**Matching a wanted effective electron mass within crystals that contain antimony**

Candidates come from a set of 11 crystals that contain antimony, and PBEsol calculations in the unnamed code give the effective electron mass of each in turn until one reaches 0.33 mₑ, within 0.02 mₑ.

From earlier calculations, the minimum direct gap of every candidate is already known:

```
candidate,structure,minimum direct gap (eV)
CaMg2Sb2,P-3m1,1.377
Na4HgSb2,R-3m,0.852
B6Sb5P,P31m,1.002
B3SbAsP,P3m1,1.469
ScAl2SbO6,R3,2.787
Sc2NbSbO8,Cm,3.534
YBiSbBrO4,I4/mmm,1.534
InSb2BrO4,P4/mmm,1.657
Al5Sb4As,R3m,0.419
Ba2SbPO6,Fm-3m,2.863
Al4SbAs3,Amm2,0.713
```

The choice follows a trend in earlier results for crystals that contain antimony: where the minimum direct gap is larger, the effective electron mass is mostly larger as well.

A calculation on B6Sb5P opens the search and returns 0.30 mₑ. This is too low, so the next candidate has a larger minimum direct gap: B3SbAsP, at 1.469 eV. It gives 0.33 mₑ. That identifies the crystal in question, which ends the search after two runs.